We ask at which pressure the change in volume per atom of Ta2Nb2CN3 (I4/mmm) reaches -0.8 %, within 0.1 %, and answer this with calculations using r2SCAN in VASP. Only the settings 2.5, 5, 7.5 and 10 GPa enter the calculations, so the answer must come from among them.

The search starts at 7.5 GPa, where the result is -2.2 %. This is too low, and a single run does not show which way to go, so a second run follows at 5 GPa. It gives -1.5 %. The linear estimate from the last two runs points to about 2.5 GPa. We run the nearest available setting, 2.5 GPa, and obtain -0.7 %. This is within the tolerance of the target value, so the search ends.